**Locating the biaxial strain in the (100) plane at which MnCo4Ni3 (P-4m2) attains a prescribed in-plane stress**

Calculations with PBEsol in VASP are used to determine the biaxial strain in the (100) plane at which MnCo4Ni3 (P-4m2) attains an in-plane stress of -4.509 GPa, to within 0.800 GPa. The search is confined to the settings -3, -1.5, +1.5 and +3 %, since these are the only ones at which a run can be made.

We begin at +3 %, where the calculation gives 6.550 GPa. It is known that more stretching needs more tensile stress. With the current value too high, this fixes the side on which the search must continue, and the run with -1.5 % returned -4.420 GPa. That is close enough to -4.509 GPa, so no further run is needed.